Target: an ionisation energy of 8.052 eV, within 0.100 eV, among 8 films that contain titanium. Each candidate is calculated separately with LDA in GPAW.

Values of the band gap from earlier calculations are given for each candidate in the table below.

<table>
<tr><th>candidate</th><th>crystal structure</th><th>film</th><th>band gap (eV)</th></tr>
<tr><td>Sr2TiSnO6(100)</td><td>I4/m</td><td>5.5 Å</td><td>3.125</td></tr>
<tr><td>TiO2(001)</td><td>I4_1/amd</td><td>14.2 Å</td><td>1.395</td></tr>
<tr><td>HfTiO4(010)</td><td>Pc</td><td>9.8 Å</td><td>3.638</td></tr>
<tr><td>Hf3TiO8(010)</td><td>Immm</td><td>10.0 Å</td><td>2.198</td></tr>
<tr><td>Ti2Ni2SiGe(100)</td><td>Pmn2_1</td><td>3.6 Å</td><td>0.148</td></tr>
<tr><td>TiBrCl(101)</td><td>P4/nmm</td><td>10.8 Å</td><td>0.271</td></tr>
<tr><td>TiSnO4(100)</td><td>I-4m2</td><td>5.7 Å</td><td>2.175</td></tr>
<tr><td>SrTiO3(100)</td><td>I4/mcm</td><td>10.9 Å</td><td>2.562</td></tr>
</table>

Earlier results for films that contain titanium show that those with a larger band gap mostly have a higher ionisation energy. This guides the choice of candidates.

The search begins with TiO2(001), for which the calculated ionisation energy is 6.499 eV.

Too low. Moving to a larger band gap, Sr2TiSnO6(100) (3.125 eV) is calculated next and gives 5.822 eV.

With Sr2TiSnO6(100) the result moved away from the target. The dependence on band gap is only approximate, and further candidates are tried. Since the result falls short of the target, the search turns to HfTiO4(010), whose band gap is larger, at 3.638 eV. Its result is 8.015 eV.

This meets the target within the tolerance, and the search among the crystals ends here.